### BaMg2Sb2 (P-3m1): adjusting the share of Sb replaced by As to reach a given lattice parameter b

The task is to find the share of Sb replaced by As at which BaMg2Sb2 (P-3m1) has a lattice parameter b of 4.4629 Å, to within 0.0100 Å, using calculations with PET-OMAD-S in UPET 0.3.1. The calculations in this exercise can only be run at the following settings: 0, 25, 50, 75 and 100 %.

We begin with a run at 75 %, which gives 4.5366 Å. The value lies above the target. Since one run does not show the direction, we try 25 % next, which gives 4.6812 Å. This step took us the wrong way. On the other side, at 100 %, the calculation gives 4.4656 Å. The result is within the accepted tolerance, so we can stop.

The runs discussed so far are summarised below, in the sequence in which they were performed.

| share replaced (%) | b (Å) |
|---|---|
| 75 | 4.5366 |
| 25 | 4.6812 |
| 100 | 4.4656 |